### Finding the pressure that sets the volume per atom of TaNbCo6 (P4/mmm)

We look for the pressure at which TaNbCo6 (P4/mmm) has a volume per atom of 11.771 Å³. A deviation of up to 0.030 Å³ is accepted. Each run is a PBE calculation with SIESTA. The list of possible settings is fixed: 0, 4, 8, 12 and 16 GPa. Runs at other settings are not possible.

The first run, at 0 GPa, gives 11.963 Å³. So far the result is too high. From physics, pressure lowers the volume per atom. The next setting is chosen on the side this points to. 8 GPa gives 11.622 Å³. From a linear estimate, the target lies at about 4.5 GPa. We pick 4 GPa, the nearest available setting, and get 11.780 Å³. This value is close enough to the target of 11.771 Å³. The search took three runs.